Using PBEsol in VASP 6.6.1, I calculate the effective hole mass of one candidate at a time until one of 10 crystals that contain antimony reaches 0.42 mₑ, within 0.03 mₑ. For each candidate, the band gap is known from earlier calculations and is given here.

| candidate | structure | band gap (eV) |
|---|---|---|
| K2AgSbCl6 | Fm-3m | 1.07 |
| Ta2Fe2BiSb | P-4m2 | 0.83 |
| RbSn2Sb3O12 | R-3 | 1.71 |
| Al3GaBiSb3 | Pmm2 | 0.39 |
| Al2GaInSb4 | I-42m | 0.55 |
| Al3GaSbAs3 | Pmm2 | 0.79 |
| Al3GaSb2As2 | Amm2 | 0.39 |
| Au3SbS3 | R3c | 0.78 |
| Al3Ga3Sb2As3P | P31m | 0.89 |
| KBeSb | P6_3mc | 0.56 |

Earlier results on crystals that contain antimony link a larger band gap to a larger effective hole mass in most cases, and I rely on that when picking candidates.

1. For Al2GaInSb4, the first crystal I calculate, the result is 0.09 mₑ.
2. The result lies below the target. Next I take Au3SbS3, with a larger band gap of 0.78 eV, and obtain 0.42 mₑ.

This candidate is the one I wanted, found after two runs.